Objective: the volume per atom at which Al (Pm-3m) has a pressure of 1.7 GPa, to within 0.4 GPa. Method: BLYP as implemented in the unnamed plane-wave code. Calculations are available only at the following settings: 19.938, 20.805, 21.672, 22.539, 23.405 and 24.272 Å³.

Starting at 21.672 Å³, the calculation returns −0.1 GPa. The current value is too low. Since a smaller volume means a higher pressure, the next run uses 19.938 Å³ and gives 4.1 GPa. Taking the last two results as linear gives about 20.93 Å³ for the target. The nearest available setting is 20.805 Å³, with 1.8 GPa. The target of 1.7 GPa is thus reached within tolerance after three runs.

The following table gives each run described above, in the order in which it was made.

```json
[
  {"volume per atom (Å³)": 21.672, "pressure (GPa)": -0.1},
  {"volume per atom (Å³)": 19.938, "pressure (GPa)": 4.1},
  {"volume per atom (Å³)": 20.805, "pressure (GPa)": 1.8}
]
```